Finding the pressure that gives Co2NiSi6 (Immm) a chosen lattice parameter a

The aim is to find the pressure for which Co2NiSi6 (Immm) has a lattice parameter a of 3.7658 Å, with a tolerance of 0.0060 Å. Each run is a calculation with PET-OMAD-S in UPET. Results can be looked up for the settings 0, 5, 10, 15 and 20 GPa, but not for any intermediate setting.

At 20 GPa, the first run gives 3.6489 Å.

At this point the result is too low. It is known that pressure usually shortens the lattice parameters. The search therefore continues with 15 GPa, and the value becomes 3.6720 Å.

From a linear estimate based on the last two runs, the target should lie at about −5.3 GPa. Running at 0 GPa, the closest available setting, gives 3.7645 Å.

With this result the target of 3.7658 Å is met, and the search ends.